Goal: among 9 crystals that contain nickel, one with a maximum atomic spin moment of 0.7 μB, within 0.1 μB. Candidates run one by one with vdW-DF in SIESTA. Structures were relaxed beforehand with PBE.

From earlier calculations, the candidates have the following densities of states near the Fermi level.

| candidate | DOS within 0.2 eV of the Fermi level (states/eV per atom) |
|---|---|
| CrNi3 (R-3m) | 1.561 |
| MnNi (P4/mmm) | 0.739 |
| CoNi2Pt (P4mm) | 1.323 |
| Ni2PdPt (P4mm) | 1.407 |
| CoNi2Pd (P-6m2) | 1.272 |
| FeNi2Pt (P4mm) | 1.169 |
| Mn3CoNi4 (Cmmm) | 0.846 |
| FeCoNi (P2/m) | 0.823 |
| Fe2CoNiB4 (Pm) | 0.492 |

The choice is guided by earlier results for crystals that contain nickel: where the density of states near the Fermi level is higher, the maximum atomic spin moment is mostly smaller. MnNi first: 3.6 μB. This is too high, so a crystal with a higher density of states near the Fermi level is taken next: CrNi3, whose density of states near the Fermi level is 1.561 states/eV per atom. It gives 0.3 μB. By a straight line through the last two points, the target lies near 1.461 states/eV per atom in density of states near the Fermi level. Ni2PdPt (1.407 states/eV per atom) is nearest and gives 0.7 μB. This is the crystal sought, found after three runs.